Which crystal fits? A target band gap among crystals that contain tellurium

Which of 13 crystals that contain tellurium has a band gap of 1.372 eV, within 0.090 eV? We calculate the band gap for one candidate at a time. Each run uses HSEsol in VASP. The atomic positions and cells had already been relaxed with PBEsol.

The following table gives the known mean atomic mass of every candidate.

| candidate | structure | mean atomic mass (u) |
|---|---|---|
| Cd3TeSe2 | P-3m1 | 103.8 |
| RbBiTe2 | P6_3/mmc | 137.4 |
| Ag2Te | P2_1/c | 114.4 |
| Zn3Te2Se | P3m1 | 88.4 |
| Hg2TeSe | P3m1 | 151.9 |
| HgTe | P6_3mc | 164.1 |
| ZnTe | wurtzite | 96.5 |
| Pb6Te3SeS2 | P31m | 147.4 |
| Mg2HgTe3 | P3m1 | 105.3 |
| Mg6Te5Se | Cm | 71.9 |
| MnTe | rock salt | 91.3 |
| In2TeS | P2_1/m | 97.3 |
| Hg2TeSe | R3m | 151.9 |

Earlier data on crystals that contain tellurium help here. In these, the band gap is mostly smaller where the mean atomic mass is higher. This tells us which candidate to try.

The first calculation is for Ag2Te. It gives 0.000 eV. The result is below the target. The next candidate should have a lower mean atomic mass. We take Zn3Te2Se, whose mean atomic mass is 88.4 u. It gives 1.454 eV. The value agrees with 1.372 eV within the tolerance. So this crystal is the one we wanted.